We determine, with PBE in CP2K, the thickness of a film with (110) faces at which Mg3ZnO4 (P4/mmm) attains an electron affinity of 2.52 eV to within 0.01 eV. The accessible settings are restricted to 4.3, 6.4, 8.5 and 10.7 Å.

At 4.3 Å, the result is 2.64 eV. An end setting was tried first, and its result exceeded the target. Settings on one side are left, so 8.5 Å is run next, yielding 2.52 eV. This is within tolerance, and the search ends.